# Finding the strain along [0001] under uniaxial stress at which Ta4Fe2IrOs (R-3m) reaches a target mean nearest-neighbour distance

At which strain along [0001] under uniaxial stress does the mean nearest-neighbour distance of Ta4Fe2IrOs (R-3m) reach 2.624 Å, within 0.005 Å? We answer this with PBEsol calculations in VASP. The settings you can choose from are -3.6, -2.4, -1.2 and 0 %, and nothing in between can be run.

The calculation at 0 % comes out at 2.683 Å. At this point the result is too high, and stretching a crystal usually moves its atoms apart. The search therefore continues with -2.4 %, which yields 2.622 Å. We are within the tolerance now, so the search stops here after two runs.